Which of 9 crystals that contain silicon has a band gap of 1.14 eV, within 0.20 eV? The band gap is calculated with PBE in ABINIT 10.8.3, one candidate at a time.

Candidates and their volume per atom, known from earlier calculations:

```
candidate  structure  volume per atom (Å³)
ZrPtSi          Pnma                16.557
SiGeO4        C222_1                15.319
Si3SnC4         P3m1                11.902
MgSiO3           R3c                 8.616
SiC7           P-43m                 6.921
WSi          WC type                15.049
SrSc2Si2        P4mm                31.754
Si2GeO6           C2                13.627
Mg2TiSiO6         R3                 9.738
```

Among crystals that contain silicon, a larger volume per atom has mostly gone with a smaller band gap in earlier results, and the choice follows this.

First: ZrPtSi, with a band gap of 0.00 eV. To bring the value up, Si3SnC4 follows, whose volume per atom of 11.902 Å³ is smaller. Result: 1.12 eV. That matches the target of 1.14 eV, so this is the crystal sought. The search ends after two runs.